The aim is to find the biaxial strain in the (001) plane at which Ti3CoRuMo (P4mm) has a strain normal to the plane of −0.7 %, within 0.1 %. Method: MACE-MPA-0 in MACE. Calculations can be done at -1, -0.5, +0.5 and +1 % and at no other setting.

The search starts at −0.5 %, with a result of 0.4 %. So far the result is too high. Because a crystal that is stretched in a plane usually gets thinner across it, the search moves to +1 %, which gives −0.7 %. Close enough to the target. Search finished after two runs.